# The share of Ni replaced by Fe at which NiSb (NiAs type) reaches a target distance to the site's neighbours

The distance to the site's neighbours of NiSb (NiAs type) is calculated at several values of share of Ni replaced by Fe with PBEsol in VASP 6.6.1, until it reaches 2.5573 Å to within 0.0001 Å. Runs can be carried out at 0, 6.25, 12.5 and 25 %, and nowhere in between.

Starting at 0 %, the result is 2.5787 Å.

With the first result too high at an end of the range, only one side of the settings was left to try. Setting 12.5 % came next and yielded 2.5576 Å.

Still short of the target, though in the right direction. Going further, to 25 %, gives 2.5573 Å.

The result is within the tolerance, and no further runs are needed.